# Tuning the density of In7Au4Bi (Amm2) by biaxial strain in the (100) plane

The question is which biaxial strain in the (100) plane brings the density of In7Au4Bi (Amm2) to 9.58 g/cm³, within 0.01 g/cm³. It is answered with PBE in VASP 6.6.1. Values are available at 0, +0.8, +1.6 and +2.4 %. Other settings have no entries.

First run: at 0 %, 9.74 g/cm³. The current value is too high. The next setting is +0.8 %, because stretching a crystal usually lowers its density. The result is 9.65 g/cm³. A linear estimate places the target at about +1.42 %. So the next run is at +1.6 %, which gives 9.58 g/cm³. That is within the tolerance. In total the search took three runs.

Each run described above appears in the table below, in order.

| strain (%) | density (g/cm³) |
|---|---|
| 0 | 9.74 |
| 0.8 | 9.65 |
| 1.6 | 9.58 |